### Bi2Te2Se (single layer): setting the ionisation energy by means of biaxial strain in its plane

This section describes a search for the biaxial strain in its plane that brings the ionisation energy of Bi2Te2Se (single layer) to 5.35 eV, within 0.02 eV. All runs use PBEsol in GPAW. Runs can be carried out at -2, -1, 0, +1 and +2 % only.

An initial calculation at +2 % yields 5.54 eV. At the extreme setting used first, the computed value is too high. The remaining settings lie on a single side, and 0 % is taken next. It gives 5.39 eV.

From the last two points, a linear estimate puts the target at roughly -0.5 %. Using -1 %, the nearest available setting, the calculation gives 5.28 eV. The target of 5.35 eV lies between the results for -1 % and 0 %, which are neighbouring settings, but neither result is within the tolerance. The closer of the two is 0 %, with 5.39 eV. Linear interpolation between the two results places the target at about -0.4 %.